We search among 11 crystals of space group Pmmm for one whose maximum atomic spin moment equals 3.150 μB to within 0.060 μB. Each candidate is calculated in turn, using PBEsol in Quantum ESPRESSO. From earlier calculations, we know the volume per atom of each candidate. The values are collected in the table below.

```
candidate    volume per atom (Å³)
Fe2Ni2PdPt3                  13.1
FeNi2Pt                      11.9
CdFeTeS                      20.7
Fe3Co3Pb2C2                  11.5
CoNiCuPt                     11.9
Fe2CoPt                      12.2
FeCoPdRh                     12.7
Co3Ag                        12.1
CdFeTeO                      18.0
InNi3                        12.5
VFeCo2N                      10.2
```

Among crystals of space group Pmmm, a larger volume per atom has mostly gone together with a larger maximum atomic spin moment in earlier results, and the search uses this to decide which candidate to try.

The first candidate is CoNiCuPt, and its maximum atomic spin moment comes out as 1.897 μB. That result is too low, so a crystal with a larger volume per atom comes next: CdFeTeO, whose volume per atom is 18.0 Å³. It gives 2.926 μB. Being below the target, the result points toward a larger volume per atom, so we calculate CdFeTeS (20.7 Å³) and find 3.091 μB. This is within the tolerance around the target of 3.150 μB, so the crystal sought has been found.